At what pressure does MgTe (zinc blende) have a density of 3.76 g/cm³, within 0.04 g/cm³? PBEsol runs in the unnamed code are used to find out. The available settings are -1, 0, 0.9, 9 and 15 GPa, and nothing in between can be run.

A first calculation at -1 GPa returns 3.67 g/cm³.
Because pressure raises the density, a value that is too low calls for a move toward 0 GPa. There the result is 3.78 g/cm³.
That is within the tolerance of the target, so the search ends.
Interpolation between the runs puts exactly 3.76 g/cm³ at roughly -0.182 GPa.